At which isotropic strain does the shortest interatomic distance of MgTe (wurtzite) reach 2.75 Å, within 0.01 Å? We answer this with a series of PBE calculations in the unnamed plane-wave code. Only the settings -3, -2.4, -0.6 and 0 % were available for the calculations, and any answer must be drawn from them.

The first run, at 0 %, gives 2.82 Å. The value so far was too high. Because stretching the lattice lengthens the bonds, the next run used -0.6 %, which gave 2.80 Å.

A linear estimate from the last two runs points to about -2.10 %, so we run at -2.4 %, the closest available setting, and obtain 2.75 Å. This lies within the tolerance, so the search ends here.